Which of 8 crystals of space group Cmcm has a volume per atom of 13.27 Å³, within a tolerance of 0.30 Å³? To answer this, the volume per atom of individual candidates is calculated in turn with mBEEF in VASP.

The table below gives the mean atomic mass of the candidates, known before the search begins.

```
candidate  mean atomic mass (u)
Ta3Ru                       161
MgTi2O5                      25
Li4GeO4                      18
Ba2SrO3                      68
MgZr2O5                      36
V3Ru                         63
Ti3Ru                        61
BaSr2O3                      60
```

Among crystals of space group Cmcm, a higher mean atomic mass has generally been found to accompany a larger volume per atom in earlier results. The selection of candidates is guided accordingly.

Starting with Ta3Ru, the calculated volume per atom is 16.18 Å³.

To lower the result, a candidate with a lower mean atomic mass is selected, namely Ba2SrO3 (68 u). It yields 19.55 Å³.

Against the expected tendency, Ba2SrO3 takes the value further from the target. Evidently, the mean atomic mass does not determine the outcome on its own. To lower the result, a candidate with a lower mean atomic mass is selected, namely MgTi2O5 (25 u). It yields 11.32 Å³.

A straight line through the last two results places the target at a mean atomic mass of about 35 u. Of the remaining candidates, MgZr2O5 comes nearest, with 36 u, and it gives 13.43 Å³.

The deviation from the target lies within the tolerance. This crystal is accordingly the one sought, found after four runs.